The task was to find the biaxial strain in its plane that brought the electron affinity of LiBiBr4 (single layer) to 4.23 eV, within 0.01 eV. Calculations were done with HSE06 in VASP. Before these calculations, the crystal structures were relaxed with PBEsol. The available runs covered -0.5, 0, +0.5 and +1 % and no other settings.

At 0 %, the first result was 4.26 eV.

As the value was too high and the direction unclear, we made a second run at +0.5 %. The result was 4.30 eV.

From a straight line through the last two points, the target lay at about -0.37 %. The run at -0.5 %, the nearest setting, gave 4.22 eV.

The value was within the tolerance, which ended the search.